Using PBEsol in the unnamed plane-wave code, runs at several settings of pressure are made until the product of resistivity and mean free path of Pt (fcc) lies within 0.01 ×10⁻¹⁶ Ω m² of 3.36 ×10⁻¹⁶ Ω m². Runs can be done only at 0, 5, 10 and 20 GPa.

A first calculation at 0 GPa yields 3.45 ×10⁻¹⁶ Ω m². At the outermost setting the value was already too high. The remaining settings therefore all lie on one side, and 10 GPa comes next, giving 3.36 ×10⁻¹⁶ Ω m². The search therefore ends here, after two runs, with a result close enough to 3.36 ×10⁻¹⁶ Ω m².